## Target density for Ta2W3N5 (Cm): search over biaxial strain in the (010) plane

At which biaxial strain in the (010) plane does the density of Ta2W3N5 (Cm) come to 15.2 g/cm³, within 0.1 g/cm³? Calculations with r2SCAN in VASP 6.6.1 are used to answer this. Runs can be performed at -1.5, 0, +1.5 and +3 %, and at no other setting.

The first run, at 0 %, gives 15.6 g/cm³. It is known that stretching a crystal usually lowers its density. As the value was too high, the search moved to +1.5 %, and the result was 15.3 g/cm³. This is within the tolerance, and the search was stopped after two runs.